The task: find, among 8 crystals that contain tungsten, a crystal whose density of states near the Fermi level equals 0.23 states/eV per atom to within 0.04 states/eV per atom. PBE calculations in VASP handle one candidate at a time. The table below lists the mean nearest-neighbour distance for each candidate, taken from earlier calculations.

| candidate | structure | mean nearest-neighbour distance (Å) |
|---|---|---|
| V2WCN2 | P3m1 | 2.107 |
| NbW2C3 | Immm | 2.192 |
| NbW2Mo2 | C2/m | 2.740 |
| Ru3W2 | R-3m | 2.745 |
| ZrNb2WN4 | Cm | 2.215 |
| AuW | CsCl type | 2.798 |
| CuW | P4/mmm | 2.643 |
| TiW2 | Fmmm | 2.740 |

Earlier results on crystals that contain tungsten guide the search. In that group, crystals whose mean nearest-neighbour distance is larger mostly have a higher density of states near the Fermi level.

First we compute CuW and find a density of states near the Fermi level of 0.79 states/eV per atom. Since the value is too high, we choose ZrNb2WN4, with a smaller mean nearest-neighbour distance of 2.215 Å, and obtain 0.28 states/eV per atom. A linear estimate from the last two results suggests a mean nearest-neighbour distance of roughly 2.173 Å. The closest remaining candidate is NbW2C3 (2.192 Å), which yields 0.45 states/eV per atom. With NbW2C3, the value moves the wrong way, which shows that the mean nearest-neighbour distance is not the only factor. We keep searching. We need a smaller mean nearest-neighbour distance and take V2WCN2, with 2.107 Å. It returns 0.25 states/eV per atom. The result satisfies the target 0.23 states/eV per atom, so the search ends here. It takes four runs.